**Screening of crystals that contain aluminium for a given longitudinal speed of sound**

Calculations with PBEsol in VASP are made for one candidate at a time to find which of 10 crystals that contain aluminium has a longitudinal speed of sound of 6.90 km/s to within 0.10 km/s.

Table of volumes per atom for all candidates, taken from earlier calculations:

\begin{tabular}{lrr}
\hline
candidate & structure & volume per atom (Å³) \\
\hline
CaAlPO & P6\_3mc & 17.3 \\
Al2Pt & antifluorite & 17.1 \\
Al3NiAgIr & P4mm & 13.7 \\
LaAlInN3 & P3m1 & 12.8 \\
MgAlGaO4 & Imma & 10.0 \\
ScAlN2 & R-3m & 9.8 \\
Al4Bi2SbAs & P-4m2 & 28.8 \\
AlGaCu2O4 & Pnnm & 10.4 \\
ZrAl2Cu & P4/nmm & 16.3 \\
YAlAs2 & P4/mmm & 21.8 \\
\hline
\end{tabular}

Guiding rule, from earlier results for crystals that contain aluminium: the volume per atom and the longitudinal speed of sound mostly move in opposite directions, so a larger volume per atom points to a lower longitudinal speed of sound.

1. First candidate: YAlAs2. Calculated longitudinal speed of sound: 5.07 km/s.
2. The result is too low. Al2Pt, with a smaller volume per atom (17.1 Å³), follows and gives 4.92 km/s.
3. Against the rule of thumb, the result for Al2Pt increased the distance to the target. Volume per atom does not account for everything, so further candidates are calculated. Since the result is below target, MgAlGaO4 is chosen for its smaller volume per atom of 10.0 Å³. It gives 8.29 km/s.
4. A straight line through the last two results puts the target at a volume per atom of about 12.9 Å³. Of the remaining candidates, LaAlInN3 (12.8 Å³) is nearest. It gives 5.62 km/s.
5. Linear estimate from the last two points: volume per atom about 11.5 Å³. The closest remaining candidate is AlGaCu2O4, at 10.4 Å³, which yields 6.86 km/s.

The value agrees with 6.90 km/s within tolerance, which identifies this crystal as the one being searched for.